# Finding the biaxial strain in the (0001) plane at which In2CS (R3m) reaches a target volume per atom

The question here is at which biaxial strain in the (0001) plane the volume per atom of In2CS (R3m) reaches 21.440 Å³, within 0.060 Å³. Calculations with PET-OMat-S in UPET 0.3.1 are used to answer it. Within this work, runs are possible at -2, -1, 0, +1 and +2 % and at no other settings.

Starting at -2 %, the calculation gives 20.820 Å³.

It is known that stretching a crystal usually gives it more volume. With the present value too low, the next run therefore uses 0 %, which yields 21.460 Å³.

With this value inside the tolerance, the search is complete after two runs.

An interpolation between the runs puts exactly 21.440 Å³ at about -0.06 %.